From 11 crystals that contain phosphorus, find one with a density of 4.669 g/cm³, to within 0.090 g/cm³. Candidates are calculated singly with PBE in VASP. For all candidates, the mean atomic mass is given below:

| candidate | structure | mean atomic mass (u) |
|---|---|---|
| SbP | CsCl type | 76.37 |
| AlGa5P6 | P31m | 46.79 |
| Al2BiP | P-4m2 | 73.48 |
| KCd2P2 | P-3m1 | 65.17 |
| Ga2P | P-4m2 | 56.81 |
| Ga5As2P3 | I-4m2 | 59.14 |
| LaPd3P | I-43m | 97.83 |
| Ge2P | P6_3/mmc | 58.74 |
| Ga4PN3 | P-43m | 43.99 |
| Al2BP3 | P6_3mc | 26.28 |
| GeP4 | I4/mmm | 39.31 |

For crystals that contain phosphorus, earlier results suggest that a higher mean atomic mass mostly comes with a higher density. The candidates are picked with this in mind. First comes Al2BP3. Its density is 2.452 g/cm³. The result lies below the target, so Ga2P, whose mean atomic mass is higher at 56.81 u, is tried. It gives 4.693 g/cm³. Here the crystal meets the target of 4.669 g/cm³, and no further candidates need checking.